### Tuning the density of AlAs (zinc blende) by share of Al replaced by Ga

This section determines, by PBE calculations in GPAW 26.7.0, the share of Al replaced by Ga that brings the density of AlAs (zinc blende) to 4.69 g/cm³ within 0.07 g/cm³. Calculations are available only at the following settings: 0, 25, 50, 75 and 100 %.

The search begins at 0 %, where the value obtained is 3.59 g/cm³.

With 50 %, the next run gives 4.30 g/cm³. This setting was chosen because the first run, made at the outermost available setting, gave a value below the target, which leaves settings on one side only.

A straight line through the last two runs reaches the target at about 77 %. The nearest available setting is 75 %, which gives 4.66 g/cm³.

The deviation from 4.69 g/cm³ is within the tolerance. The search is complete after three runs.